Using the unnamed code with r2SCAN, we calculate the bulk modulus of 14 crystals that contain platinum one at a time, until one reaches 305.27 GPa within 7.00 GPa.

Earlier calculations give the formation energy of each candidate, listed below.

| candidate | formation energy (eV/atom) |
|---|---|
| HfPtRuSi2 (I-4m2) | -0.8329 |
| ThPt3 (Cu3Au type) | -1.1247 |
| PtSn2 (fluorite) | -0.4405 |
| Al3CoNiPt (P4mm) | -0.7208 |
| Al2Pt (I4/mmm) | -0.7577 |
| Al2Pt (I4/mcm) | -0.7144 |
| PtRhIr2 (I4/mmm) | 0.0490 |
| PtRhRu2 (P4mm) | -0.0050 |
| VPdPt (Pmmn) | -0.4526 |
| Fe2Ni4Pt3 (C2/m) | -0.1961 |
| ThPt (Cmcm) | -1.3152 |
| YPt3 (Cu3Au type) | -1.0674 |
| Al3GaPt2 (Pn-3m) | -0.8944 |
| NbAl5Pt2 (I4/mmm) | -0.6892 |

Earlier results for crystals that contain platinum show that those with a higher formation energy mostly have a higher bulk modulus. This guides the choice of candidates.

Starting from Fe2Ni4Pt3, the calculated bulk modulus is 215.34 GPa.

Since the result falls short, the next pick has a higher formation energy: PtRhIr2 at 0.0490 eV/atom, yielding 327.47 GPa.

The linear estimate from the last two results is a formation energy of about 0.0005 eV/atom. PtRhRu2, with -0.0050 eV/atom, is nearest among those left and gives 302.75 GPa.

Here the search ends, since this is the crystal that was looked for.